Finding the share of Ge replaced by Si that gives Ge2CSO (Cc) a chosen lattice parameter c

Using MACE with MACE-MPA-0, runs at several values of the share of Ge replaced by Si are made until the lattice parameter c of Ge2CSO (Cc) is within 0.010 Å of 5.456 Å. Runs are available only at the following settings: 0, 25, 50, 75 and 100 %.

Starting at 25 %, the calculation gives 5.629 Å. Too high so far. To find out which way to move, a second run is done at 50 %, with a result of 5.607 Å.

The direction was right, but the step was too small. At 75 %, further along, the result is 5.550 Å. That moved in the right direction, though not far enough. The next run, at 100 %, gives 5.453 Å. This result is close enough to the target of 5.456 Å, and the search stops after four runs.